A series of r2SCAN calculations with VASP was used to identify the strain along [001] under uniaxial stress at which the mean nearest-neighbour distance of LaC2 (I4/mmm) comes to 1.749 Å, within 0.001 Å. Calculations are available only at the following settings: -0.8, 0, +0.8 and +1.6 %.

An initial calculation at 0 % yields 1.740 Å.

Because stretching a crystal usually moves its atoms apart, a value that is too low indicates on which side the target lies. The next run was therefore made at +1.6 % and yielded 1.759 Å.

From a linear estimate based on the last two runs, the target should be reached near +0.76 %. The run at +0.8 %, the nearest available setting, gives 1.749 Å.

The tolerance is thus satisfied, and the search terminates after three runs.